Search among 13 crystals of space group I-4m2 for a maximum zone-centre phonon frequency without LO shift of 168.01 cm⁻¹, within 20.00 cm⁻¹. Method: MACE-MPA-0 in MACE, one candidate per run.

For each candidate, the mean nearest-neighbour distance is already available from earlier calculations. Values are listed below.

\begin{tabular}{lr}
\hline
candidate & mean nearest-neighbour distance (Å) \\
\hline
InSnO4 & 2.102 \\
Al3Ga4As6P & 2.459 \\
HfTiS4 & 2.439 \\
ScGeSbSe4 & 2.757 \\
TaAl2Ni & 2.682 \\
ScTaO4 & 2.006 \\
ErTaO4 & 2.025 \\
SmFeNiSn2 & 2.703 \\
K2LaNdO4 & 2.425 \\
LaFePtSi2 & 2.567 \\
GaIn2As2P & 2.554 \\
ZrSi2Ge3 & 2.453 \\
Si4Pb & 2.446 \\
\hline
\end{tabular}

For crystals of space group I-4m2, earlier results indicate that maximum zone-centre phonon frequencies without LO shift mostly fall as mean nearest-neighbour distances rise. Candidates are chosen accordingly.

The search begins with TaAl2Ni, which gives 340.89 cm⁻¹. Too high. Next is ScGeSbSe4, with the larger mean nearest-neighbour distance of 2.757 Å, giving 168.64 cm⁻¹. This crystal is the one sought. Search complete.